## Tuning the basal-plane Drude plasma energy of Sn (I4_1/amd) by biaxial strain in the (001) plane

This section determines, by PBE+D3(BJ) calculations in VASP 6.6.1, the biaxial strain in the (001) plane for which the basal-plane Drude plasma energy of Sn (I4_1/amd) is 9.357 eV, within 0.005 eV. The setting can take only the values 0, +0.8, +1.6 and +2.4 %, and no others are available for calculation.

The initial run is made at 0 % and gives 9.340 eV. The value from the first run was too low, and that run already used an extreme setting. So the search can only go one way. +1.6 % comes next and gives 9.357 eV. This result lies within the tolerance, and the search ended.